We have 12 crystals that contain antimony to choose from. We want one with an estimated Vickers hardness of 5.57 GPa, give or take 0.08 GPa. Each candidate is calculated in turn with LDA in GPAW 26.7.0.

From earlier calculations, each candidate has a known mean nearest-neighbour distance. The table collects them.

```json
[
  {"candidate": "Al2SbAs", "structure": "R3m", "mean nearest-neighbour distance (Å)": 2.4957},
  {"candidate": "InBSb2", "structure": "P-4m2", "mean nearest-neighbour distance (Å)": 2.4331},
  {"candidate": "AlGaSbAs", "structure": "P3m1", "mean nearest-neighbour distance (Å)": 2.4912},
  {"candidate": "Al4SbAs2P", "structure": "P-42m", "mean nearest-neighbour distance (Å)": 2.4337},
  {"candidate": "Al2SbAs", "structure": "P3m1", "mean nearest-neighbour distance (Å)": 2.4980},
  {"candidate": "InSb", "structure": "zinc blende", "mean nearest-neighbour distance (Å)": 2.7826},
  {"candidate": "AlGaSbP", "structure": "Pmm2", "mean nearest-neighbour distance (Å)": 2.4446},
  {"candidate": "In4SbP3", "structure": "P-43m", "mean nearest-neighbour distance (Å)": 2.5665},
  {"candidate": "In4SbP3", "structure": "I-42m", "mean nearest-neighbour distance (Å)": 2.5532},
  {"candidate": "InAlSb2", "structure": "P-4m2", "mean nearest-neighbour distance (Å)": 2.6821},
  {"candidate": "Ga3InSb4", "structure": "P-4m2", "mean nearest-neighbour distance (Å)": 2.6467},
  {"candidate": "In4SbAs2P", "structure": "P-42m", "mean nearest-neighbour distance (Å)": 2.5947}
]
```

We can lean on earlier results for crystals that contain antimony. In those, crystals with a larger mean nearest-neighbour distance mostly had a lower estimated Vickers hardness. The choice follows this trend.

1. First candidate: Al2SbAs (P3m1). Its estimated Vickers hardness is 5.04 GPa.
2. We are below the target. So we look for a smaller mean nearest-neighbour distance. Al4SbAs2P, at 2.4337 Å, gives 5.90 GPa.
3. From the last two results, a straight line points to a mean nearest-neighbour distance of roughly 2.4584 Å. We take AlGaSbP, with 2.4446 Å, as the closest. It gives 5.86 GPa.
4. We are above the target. So we look for a larger mean nearest-neighbour distance. AlGaSbAs, at 2.4912 Å, gives 5.42 GPa.

After four runs, the search stops here without a match. The results so far, read together with the rule that guided the search, put the wanted mean nearest-neighbour distance between 2.4446 Å and 2.4912 Å. None of the untried candidates falls in that range. The closest result was for AlGaSbAs, at 5.42 GPa.